The aim was to find the pressure at which the change in volume per atom of SiGe (zinc blende) reached −0.859 %, within 0.100 %. Calculations with optB86b-vdW in VASP 6.6.1 were used. Runs were possible only at 0.5, 1, 1.5 and 2 GPa.

Run 1 was made at 1 GPa and gave −1.209 %. One run below the target left the direction open, so the next was made at 2 GPa. It gave −2.383 %. A straight line through the two latest runs gave about 0.70 GPa for the target, so the next run was at 0.5 GPa, the closest available. It gave −0.635 %. The search ended without a match. Neighbouring settings 0.5 GPa and 1 GPa bracketed −0.859 %, yet both missed the tolerance. 0.5 GPa came nearest with −0.635 %, and a straight line between the two results crossed the target near 0.70 GPa.